PET-OMAD-S calculations in UPET 0.3.1 locate the biaxial strain in the (001) plane that gives HfNi2Si2 (I4/mmm) a mean nearest-neighbour distance of 2.364 Å, within 0.001 Å. The setup permits calculations at -1, 0, +1 and +2 % and at no other settings.

We start at 0 % and obtain 2.368 Å.

The current result is too high, and stretching a crystal usually moves its atoms apart. The search therefore tries −1 % next and obtains 2.364 Å. The result lies within the tolerance, which ends the search after two runs.